# A crystal of specified Young's modulus from crystals of space group R-3m that contain germanium

PET-OMAD-S calculations in UPET, one candidate at a time, seek a Young's modulus of 156 GPa (within 10 GPa) among 11 crystals of space group R-3m that contain germanium.

The mean nearest-neighbour distance of each candidate is known from earlier calculations:

```
candidate	mean nearest-neighbour distance (Å)
HfTiGe2	2.59
BaGeF6	1.94
Hf3Ge3N8	1.97
TiTaGe2	2.57
SiGe3Sn2N8	1.97
SiGe5N8	1.90
ZnGeN2	2.08
Ge2B13	1.80
ZrTaGe2	2.63
Ge2TeS	2.77
CaGe2	2.71
```

For crystals of space group R-3m that contain germanium, earlier results link a larger mean nearest-neighbour distance mostly to a lower Young's modulus. The search uses this to choose candidates. First candidate: Ge2B13, giving 218 GPa. Too high. Next is Hf3Ge3N8, whose mean nearest-neighbour distance is larger at 1.97 Å, giving 311 GPa. The result for Hf3Ge3N8 moved away from the target, against the rule of thumb, so mean nearest-neighbour distance is not all that counts. The search goes on. To bring the value down, TiTaGe2 with a larger mean nearest-neighbour distance (2.57 Å) is calculated next: 155 GPa. The value falls inside the tolerance, so the search stops with this crystal.